A search over the share of Ga replaced by Al for a wanted mean nearest-neighbour distance of Ga3In3Te2Se4 (single layer)

For Ga3In3Te2Se4 (single layer), the share of Ga replaced by Al is to be found at which the mean nearest-neighbour distance comes to 2.5582 Å ± 0.0005 Å. Each setting is calculated with PET-OMat-S in UPET 0.3.1. Calculations are available only at the following settings: 0, 33.3, 66.7 and 100 %.

We begin at 0 %, which yields 2.5807 Å.

The value obtained at the extreme setting used first is too high. This leaves only the settings on one side to be examined, beginning with 66.7 %, for which the calculation gives 2.5583 Å.

The result lies close enough to the target of 2.5582 Å, and the search stops after two runs.